This section determines the pressure at which the product of resistivity and mean free path of FeNiPt2 (P4/mmm) reaches 8.19 ×10⁻¹⁶ Ω m², within 0.01 ×10⁻¹⁶ Ω m², using PBE calculations in VASP 6.6.1. Calculations are available only at the settings 0, 1.5, 3 and 4.5 GPa.

The opening run is made at 0 GPa and gives 8.48 ×10⁻¹⁶ Ω m². The value from the first run, made at the end of the available range, is too high. The search accordingly moves to the settings that remain on one side, beginning with 3 GPa, which gives 8.28 ×10⁻¹⁶ Ω m². Following a straight line through the two latest results leads to about 4.3 GPa. The nearest setting, 4.5 GPa, produces 8.19 ×10⁻¹⁶ Ω m². With the result inside the tolerance, the search is complete after three runs.